The question for NiSi (Pmmn) is which biaxial strain in the (001) plane puts its volume per atom at 11.717 Å³, allowing 0.030 Å³ either way. We find out with PET-OMAD-S calculations in UPET 0.3.1. The settings available for the runs were 0, +1.2, +2.4 and +3.6 %, and no others.

The first run, at 0 %, gives 11.308 Å³. The value so far is too low. Since stretching a crystal usually gives it more volume, the next setting should lie on the side that corrects this, so we try +1.2 %, which gives 11.496 Å³. Drawing a straight line through the last two results, we expect the target at about +2.6 %. The nearest setting we can use is +2.4 %. It gives 11.696 Å³. The result is within the tolerance, so the search is complete after three runs in total.

To keep track of them, the runs are listed here in the same order in which they were done.

```
strain (%)  volume per atom (Å³)
0                         11.308
1.2                       11.496
2.4                       11.696
```